# Finding the strain along [110] under uniaxial stress at which GaAs (zinc blende) reaches a target density

In this protocol the strain along [110] under uniaxial stress is varied until the density of GaAs (zinc blende), calculated with PET-OMAD-S in UPET 0.3.1, matches 5.354 g/cm³ within 0.007 g/cm³. Runs are available at -2.4, -1.2, 0, +1.2 and +2.4 % and at no other setting.

The first run, at 0 %, gives 5.288 g/cm³. As the current result is too low and stretching a crystal usually lowers its density, the search continues on the side this indicates, with -2.4 %. That run gives 5.357 g/cm³. With this value inside the tolerance, the search is complete after two runs.